Finding the pressure that gives Na3PS4 (P-42_1c) a wanted minimum direct gap

At which pressure does Na3PS4 (P-42_1c) have a minimum direct gap of 1.828 eV, within 0.010 eV? To find out, we run AM05 calculations in Quantum ESPRESSO 7.5 at several settings. The crystal structures had been relaxed beforehand with a different method, LDA. Calculations are available only at 0, 1.5, 3 and 6 GPa, so the answer has to be chosen from among these settings.

We begin at 1.5 GPa and obtain 2.001 eV.

Since the result is too high and a single point gives no direction, a second run at 6 GPa is needed. It yields 1.833 eV. That is close enough to the target, and the search is complete after two runs.